Which of 14 crystals of space group R3m has a band gap of 2.235 eV, within 0.100 eV? The band gap is calculated with r2SCAN in Quantum ESPRESSO, one candidate at a time. Geometries come from a prior relaxation with PBEsol.

The known mean atomic masses of the candidates are listed below.

```
candidate   mean atomic mass (u)
B2CS                       16.42
Mg2Zn3O5                   32.47
CaTiO3                     27.19
LiNbO3                     29.57
Cs2SI3Br3                 102.03
CsRbSI3Br3                 96.76
CdZnS2                     60.48
SiC                        20.05
LaYCF                      64.71
Rb2SI3Br3                  91.49
Zn3Cu2O5                   40.32
Al2O3                      20.39
CsLiTa2O6                  59.77
MgZnO2                     30.42
```

Within crystals of space group R3m, mean atomic mass and band gap mostly move in opposite directions in earlier results, with a higher mean atomic mass giving a smaller band gap. This guides which candidate comes next.

First up is CaTiO3, with a result of 2.888 eV. That lies above the target. Choosing a higher mean atomic mass leads to Zn3Cu2O5, at 40.32 u, which gives 0.000 eV. Linear estimate from the last two results: a mean atomic mass of about 30.16 u. The closest remaining candidate is MgZnO2, at 30.42 u, giving 2.220 eV. Its result matches the target of 2.235 eV within the tolerance, and the search stops after three runs.